Target volume per atom among crystals that contain germanium

Among 12 crystals that contain germanium, one with a volume per atom of 14.744 Å³ (tolerance 0.500 Å³) is sought. Each candidate is calculated in turn with PET-OMAD-S in UPET. Already available for all candidates is the mean atomic mass:

| candidate | mean atomic mass (u) |
|---|---|
| TaW2Si3Ge3 (Cm) | 94.53 |
| SiGe5 (P3m1) | 65.21 |
| Ge2N2O (Cmc2_1) | 37.85 |
| Cu8SiGe3 (I4mm) | 62.86 |
| HfGeSnC (P3m1) | 95.46 |
| LaAlGe (P-6m2) | 79.51 |
| Si4Ge2SnC3 (Imm2) | 41.23 |
| LaRu3SiGe (P6_3/mmc) | 90.47 |
| CaLi2GeO4 (I-42m) | 23.82 |
| SiGeSn2 (P3m1) | 84.53 |
| Si5GeN8 (I-4) | 23.22 |
| Pt6Si2Ge (Cmcm) | 144.36 |

Among crystals that contain germanium, a higher mean atomic mass has mostly gone with a larger volume per atom in earlier results, and the choice follows this. First: HfGeSnC, giving 19.174 Å³. The result is too high. SiGe5, with the lower mean atomic mass of 65.21 u, follows and gives 22.239 Å³. The result for SiGe5 moved away from the target, against the rule of thumb, so mean atomic mass is not all that counts. The search continues. To come down, the search turns to a lower mean atomic mass: Si5GeN8 (mean atomic mass 23.22 u) yields 9.887 Å³. By a straight line through the last two results, the target lies at a mean atomic mass of about 39.73 u, so Si4Ge2SnC3 (41.23 u) is next: 14.915 Å³. So this crystal is the one sought.